At which biaxial strain in the plane normal to [001] does the shortest interatomic distance of TiO2 (anatase) come to 1.882 Å, within 0.002 Å? Calculations with LDA, run in the unnamed code, are used to answer this. Calculations are possible at -3, -2.4, -1.8, -1.2, -0.6 and 0 % and at no other setting.

A first run at -1.8 % gives 1.890 Å. So far the result is too high. It is known that stretching a crystal usually moves its atoms apart. The next setting was therefore -3 %, which gave 1.877 Å. A linear estimate from the last two runs puts the target near -2.54 %. The closest setting available is -2.4 %, which gives 1.883 Å. This result lies within the tolerance, so no further runs are needed. Total: three runs.